Finding the share of Zn replaced by Mg that gives ZnCdTe2 (P3m1) a chosen lattice parameter a

At which share of Zn replaced by Mg does the lattice parameter a of ZnCdTe2 (P3m1) reach 4.531 Å, within 0.008 Å? Calculations with PBEsol in VASP answer this. Calculations are available only at 0, 33.3, 66.7 and 100 %.

The first result, at 33.3 %, is 4.478 Å. This is too low, and one run does not show which way to go, so a second run follows at 0 %. It gives 4.421 Å. A linear estimate from the last two runs puts the target near 64 %. The closest available setting is 66.7 %, which gives 4.530 Å. That is close enough to 4.531 Å. The search needed three runs in all.

The complete set of runs, in chronological order, is given in the table.

| share replaced (%) | a (Å) |
|---|---|
| 33.3 | 4.478 |
| 0 | 4.421 |
| 66.7 | 4.530 |